We want the ionisation energy of ZrTiPb2O6 (Amm2) to come to 5.10 eV, within 0.02 eV, by changing the thickness of a film with (010) faces. Calculations with PBE in GPAW 26.7.0 show when it does. Keep in mind that runs can be done at 4, 8, 12 and 16.1 Å and nowhere in between.

At 4 Å, the first result is 4.94 eV. The first result, taken at an end of the range, was too low. That leaves settings on one side only, so we go on with 12 Å, which yields 5.30 eV. Since the target falls between the runs at 4 Å and 12 Å, the next run is at 8 Å, in between: 5.10 eV. The result is within the tolerance, so no more runs are needed. The search took three runs.